At which pressure does the lattice parameter a of Si2GeSnO8 (Imm2) reach 6.12 Å, within 0.01 Å? We answer this with TPSS calculations in VASP. The accessible settings are restricted to 0, 5, 10 and 15 GPa.

The first run, at 0 GPa, gives 6.17 Å. Because pressure usually shortens the lattice parameters, a value that is too high points to 5 GPa. It gives 6.12 Å. This is within tolerance of the target, and no further runs are needed.